We looked for the biaxial strain in the (001) plane at which the volume per atom of Sb3S3O2 (I4/mmm) comes to 18.032 Å³, allowing a tolerance of 0.040 Å³. Each run used SevenNet-0+D3(BJ) in SevenNet 0.13.0. Calculations are available only at the following settings: -4.5, -3, -1.5 and 0 %.

A first calculation at −3 % yields 18.324 Å³. The value so far is too high. Since stretching a crystal usually gives it more volume, the next setting to try is −4.5 %, which gives 18.052 Å³. That meets the target within the tolerance, which ends the search after two runs.